Target: a formation energy of -1.8366 eV/atom, within 0.0500 eV/atom, among 11 crystals of space group C2. Calculations run one candidate at a time, with PET-OMat-S+D3(BJ) in UPET 0.3.1. For guidance, the known mean atomic mass of all candidates:

```
candidate   mean atomic mass (u)
Ga2In3P5                   63.88
Si3Sn3N8                   39.46
Hf3Si3P8                   61.97
Y2Sc3AlN6                  35.31
Hf3Si3As8                  87.08
Hf3Si3N8                   52.27
Cd2AsP3                    65.44
ScInN2                     46.95
TaNbP2                     83.95
Cd2Sn2AsP3                 78.76
Li6HS2I                    23.37
```

Among crystals of space group C2, a higher mean atomic mass has mostly gone with a higher formation energy in earlier results, so that guides which candidate to try. Hf3Si3P8 is calculated first and gives -0.3587 eV/atom. That is too high, so the next candidate should have a lower mean atomic mass: Y2Sc3AlN6, with 35.31 u, which gives -1.8178 eV/atom. That matches the target of -1.8366 eV/atom within the tolerance. Search done after two runs.